**Finding the pressure that gives SnS2 (P6_3mc) the wanted refractive index at 193 nm**

We look for the pressure that gives SnS2 (P6_3mc) a refractive index at 193 nm of 3.192, within 0.010. Each run is an HSE06+D3(BJ) calculation in VASP 6.6.1. The structures used here come from an earlier relaxation with r2SCAN+D3(BJ), which is another method. The available settings are 0, 2, 4, 6 and 8 GPa. No other values can be used.

First we calculate at 0 GPa. This gives 2.906. Our first run took an end setting. The value came out too low. So we can only move in one direction. We try 2 GPa and get 3.009.

We draw a straight line through the last two results. It meets the target at about 5.6 GPa. We run at 6 GPa, the closest setting we have, and get 3.114. A straight line through the last two runs reaches the target at about 9.0 GPa. The nearest available setting is 8 GPa. It gives 3.190. This is within the tolerance, so the search ends.

The table below lists all runs in the order in which they were made.

```
pressure (GPa)  refractive index at 193 nm
0                                    2.906
2                                    3.009
6                                    3.114
8                                    3.190
```